The biaxial strain in the (001) plane at which Ni5PtSi3 (Amm2) reaches a target strain normal to the plane

We determine the biaxial strain in the (001) plane for which the strain normal to the plane of Ni5PtSi3 (Amm2) equals 3.29 % within 0.30 %, and we do so by running PBEsol calculations in GPAW 26.7.0. We can only run the calculations at -2.4, -1.2, +1.2 and +2.4 %.

The search starts at -1.2 %, where the result is 1.52 %. The current value is too low, and a crystal that is stretched in a plane usually gets thinner across it. The next setting is therefore -2.4 %. It returns 3.19 %. The result falls within the tolerance, so no further run is needed.